The task is to identify, from 13 crystals that contain manganese, a crystal whose bulk modulus equals 58.5 GPa within 5.0 GPa. I proceed candidate by candidate, calculating the bulk modulus with PET-OMat-S in UPET 0.3.1. Earlier calculations provide the volume per atom of every candidate, and I collect them here.

| candidate | volume per atom (Å³) |
|---|---|
| MnMoN (P2/c) | 11.090 |
| YMn2GeC (Cmcm) | 14.298 |
| TaMnFe (Amm2) | 12.879 |
| MnCo3 (Pmmm) | 10.776 |
| Ta2MnSnO8 (C2/m) | 15.098 |
| MnFeNi3Pd3 (Pmm2) | 13.082 |
| Mn3In2Re3C2 (P-4m2) | 13.523 |
| Mn3Co3Ni2N2 (P4mm) | 10.749 |
| CaMnSeS (R3m) | 21.692 |
| Mn2CoNi4Pt (Pmm2) | 11.903 |
| Nb2MnGe (Ama2) | 15.504 |
| MnAl2ReSn2 (P-4m2) | 18.419 |
| MnCrTe2 (P4/mmm) | 23.639 |

Earlier results for crystals that contain manganese show that those with a larger volume per atom mostly have a lower bulk modulus. I use this to guide the choice of the next candidate. The search starts with YMn2GeC. Its bulk modulus is 135.5 GPa. Since the value exceeds the target, the next candidate should have a larger volume per atom. I chose CaMnSeS (21.692 Å³) and obtained 61.0 GPa. The search is over: this is the crystal that meets the target of 58.5 GPa.